Target minimum direct gap of Cs2GeCl6 (Fm-3m) and the thickness of a film with (111) faces that yields it

For Cs2GeCl6 (Fm-3m), we vary the thickness of a film with (111) faces until the minimum direct gap matches 2.30 eV within 0.02 eV. All runs use LDA in GPAW. The available settings are limited to 5.7, 11.4, 17.1 and 22.8 Å.

The first run, at 11.4 Å, gives 2.08 eV. This is too low, and a single run does not show which way to go, so we add a run at 5.7 Å. It gives 2.31 eV. The result meets the target of 2.30 eV within the tolerance, so the search stops after two runs.